To find a crystal with an electron affinity of 1.49 eV within 0.10 eV among 10 films with (001) faces, candidates are calculated one after another with HSE06@PBE in GPAW 26.7.0. Before these calculations, the geometries were relaxed with PBEsol.

Values of the band gap, known from earlier calculations, are given for each candidate in the table below.

```json
[
  {"candidate": "Si(001)", "crystal structure": "C2/m", "film": "4.7 Å, H-capped", "band gap (eV)": 2.6},
  {"candidate": "MgTa2O6(001)", "crystal structure": "P4_2/mnm", "film": "9.2 Å", "band gap (eV)": 4.6},
  {"candidate": "CsSrBr3(001)", "crystal structure": "Pnma", "film": "8.1 Å", "band gap (eV)": 5.3},
  {"candidate": "ZnSnO3(001)", "crystal structure": "C2/m", "film": "17.6 Å", "band gap (eV)": 3.0},
  {"candidate": "KBrO4(001)", "crystal structure": "I4_1/a", "film": "13.0 Å", "band gap (eV)": 5.2},
  {"candidate": "Li2HIO(001)", "crystal structure": "Pnma", "film": "13.0 Å", "band gap (eV)": 4.8},
  {"candidate": "RbHgSe(001)", "crystal structure": "–", "film": "7 Å, Rb at the surface", "band gap (eV)": 1.5},
  {"candidate": "CsCNO(001)", "crystal structure": "Pnma", "film": "11.2 Å", "band gap (eV)": 5.7},
  {"candidate": "KF(001)", "crystal structure": "rock salt", "film": "15.9 Å", "band gap (eV)": 7.2},
  {"candidate": "NaCl(001)", "crystal structure": "rock salt", "film": "5.6 Å", "band gap (eV)": 6.4}
]
```

The choice is guided by earlier results for films with (001) faces: in these, a larger band gap mostly comes with a smaller electron affinity.

First, Li2HIO(001) is calculated, giving an electron affinity of 1.71 eV.

Since the result exceeds the target, the next choice is KBrO4(001), whose band gap of 5.2 eV is larger. It yields 3.80 eV.

Against the rule of thumb, the value for KBrO4(001) is further from the target than before. The band gap is therefore not all that counts, and further candidates follow. A value that is too high calls for a larger band gap, so KF(001), whose band gap is 7.2 eV, is calculated next, giving 0.64 eV.

A linear estimate from the last two results places the target near a band gap of 6.7 eV. The closest remaining candidate is NaCl(001) (6.4 eV), which yields 1.47 eV.

This is the crystal that matches 1.49 eV, found after four runs.